At which pressure does the density of Nb (bcc) come to 8.94 g/cm³, within 0.01 g/cm³? We answered this with PBEsol calculations in Quantum ESPRESSO. Only 0, 2, 4 and 6 GPa are available as settings for the runs.

We started at 0 GPa. This gives 8.84 g/cm³. The current result is too low. Because pressure raises the density, the search moved to 4 GPa, which gave 9.03 g/cm³. A straight line through the last two runs points to about 2.1 GPa. The run at 2 GPa, the nearest setting, gives 8.94 g/cm³. This meets the target within the tolerance. The search required three runs.